## The pressure that brings SiGeP2 (P3m1) to a chosen minimum direct gap

Which pressure puts the minimum direct gap of SiGeP2 (P3m1) at 0.78 eV, allowing 0.02 eV either way? Runs with LDA in VASP provide the answer. Runs were possible at a fixed set of values, namely 0, 0.5, 1 and 2 GPa.

At 0 GPa, the first calculation yields 1.03 eV. The first result, from an end of the range, was too high. All remaining settings lie on one side of it. The next choice is 0.5 GPa. That run returns 0.89 eV.

A straight line through the last two runs reaches the target at about 0.89 GPa. The nearest available setting is 1 GPa, which gives 0.78 eV. It lies within the tolerance of the target. No further run is needed.